### Finding a crystal with a given volume per atom among crystals that contain selenium

This search runs through 12 crystals that contain selenium, one calculation at a time, until one has a volume per atom of 15.9 Å³, within 0.5 Å³. All calculations use WC in SIESTA 5.4.2.

We already know the mean atomic mass of all candidates. The table lists it.

```
candidate     structure  mean atomic mass (u)
InAgSeS             R3m                    83
Zn3SeS2          P6_3mc                    57
Al2GaInTe3Se       Immm                    88
HgSe           wurtzite                   140
NbVSe5               Cm                    77
Li8SeS3           Pm-3m                    19
CuSbSeO             R3m                    70
Mg7Te5SeS            Cm                    66
CdHgTeSe            R3m                   130
NaLiAu2Se2         P4mm                    97
ZrHf3Se8             P1                   105
Li2TaSe2          P-4m2                    71
```

Previous results for crystals that contain selenium point to a pattern. Those with a higher mean atomic mass tend to have a larger volume per atom, and this pattern steers the search.

The calculation for Zn3SeS2, the first candidate, gives 20.7 Å³.

The last result lies above the target, which calls for a lower mean atomic mass. The candidate Li8SeS3, at 19 u, yields 16.2 Å³.

This is close enough to the target of 15.9 Å³, so this crystal is the one the search was looking for, found after two runs.